Using PBEsol in SIESTA 5.4.2, we calculate the maximum zone-centre phonon frequency without LO shift of 9 crystals that contain antimony one by one until a value of 307.7 cm⁻¹, within 9.0 cm⁻¹, is found. For each candidate, the bulk modulus from earlier calculations is given in the table below.

\begin{tabular}{lrr}
\hline
candidate & structure & bulk modulus (GPa) \\
\hline
AlSb & zinc blende & 54.3 \\
InSb & wurtzite & 43.5 \\
AlSb & wurtzite & 54.1 \\
GaSb & rock salt & 65.2 \\
PbSb2O6 & P-31m & 104.3 \\
Ga2In2SbP3 & Amm2 & 64.1 \\
AlGaSbP & Pmm2 & 65.0 \\
GaSb & wurtzite & 49.8 \\
AlGa2SbP2 & P3m1 & 70.0 \\
\hline
\end{tabular}

The choice of the next candidate follows a tendency seen in earlier results for crystals that contain antimony, where a higher bulk modulus mostly goes with a higher maximum zone-centre phonon frequency without LO shift. For AlGaSbP, the first candidate, the maximum zone-centre phonon frequency without LO shift comes out as 401.0 cm⁻¹. Since the result is too high, the next candidate should have a lower bulk modulus. We choose AlSb (wurtzite), with 54.1 GPa, and obtain 322.4 cm⁻¹. The value exceeds the target, so we turn to a lower bulk modulus and calculate GaSb (wurtzite) (49.8 GPa), which yields 225.5 cm⁻¹. For the wanted crystal, the guiding rule and the computed results point to a bulk modulus in the range from 49.8 GPa to 54.1 GPa. None of the candidates not yet tried lies within that range, and so the search stops after the three runs. The nearest value we obtained was 322.4 cm⁻¹, for AlSb (wurtzite).